This section finds, by PET-OMat-S calculations in UPET, the pressure at which the volume per atom of HfSnSO2 (P4/mmm) comes within 0.04 Å³ of 16.86 Å³. Calculations are available only at 0, 2, 4 and 6 GPa.

An initial calculation at 2 GPa gives 17.15 Å³. It is known that pressure lowers the volume per atom. As the value so far is too high, the search continued with 6 GPa. The result was 16.63 Å³. A straight line through the last two results puts the target near 4.2 GPa. At 4 GPa, the nearest setting available, the value is 16.88 Å³. The value of 16.88 Å³ at 4 GPa lies within the tolerance, and the search ends after three runs.